### Finding the pressure at which TiRu (CsCl type) attains a chosen density

I sought the pressure at which the density of TiRu (CsCl type) reaches 8.52 g/cm³ within 0.01 g/cm³, using PET-OMat-S calculations in UPET. Calculations can be carried out only at the following settings: 0, 1.5, 3 and 4.5 GPa.

The initial calculation at 4.5 GPa resulted in 8.64 g/cm³. It is known that pressure raises the density. As my value so far was too high, I moved to 1.5 GPa, where the calculation gave 8.52 g/cm³. This lies within the tolerance around the target of 8.52 g/cm³, so I ended the search after two runs.